### A search over films that contain indium for a given ionisation energy

Which of the 14 films that contain indium reaches an ionisation energy of 5.615 eV, within 0.090 eV? The candidates are calculated in turn with WC, using SIESTA 5.4.2. Structural relaxation was carried out beforehand, with PBEsol. Earlier calculations give the band gap for each candidate, as shown below.

```
candidate          crystal structure                   film  band gap (eV)
Sc3In2N5(110)                   C2/m                  9.1 Å          0.749
Ga2InN3(100)                  Cmc2_1                 14.9 Å          1.251
In3SbAsP(010)                     Cm                  4.4 Å          1.575
Sc2InN3(001)                    Immm                 19.2 Å          0.459
InBSbP(11-20)                   P3m1                  3.9 Å          0.912
GaIn4As5(11-20)                  R3m                  4.2 Å          1.629
GaIn2SbAs2(11-20)               P3m1                  6.5 Å          0.358
In2PN(110)                    Pmc2_1                 16.6 Å          0.416
InAs(110)                zinc blende                  4.3 Å          1.624
Al3Ga2InAs6(010)                  Cm                 12.2 Å          0.927
AlInO3(11-20)                    R3m                  8.1 Å          1.565
La2ScInO6(010)                P2_1/c                 11.7 Å          2.932
GaIn4Sb5(100)                   Imm2                  4.6 Å          1.137
In2AsP(110)                        –  9 Å, P at the surface          1.000
```

The choice is guided by earlier results for films that contain indium, which show that those with a larger band gap mostly have a higher ionisation energy.

1. The first candidate is In3SbAsP(010), and its ionisation energy comes out as 5.007 eV.
2. Since the value lies below the target, GaIn4As5(11-20) follows, with its larger band gap of 1.629 eV. It yields 5.136 eV.
3. This is too low, so a crystal with a larger band gap is chosen next: La2ScInO6(010), with a band gap of 2.932 eV. It gives 5.603 eV.

The result falls within the tolerance, and the search among the crystals stops here after three runs.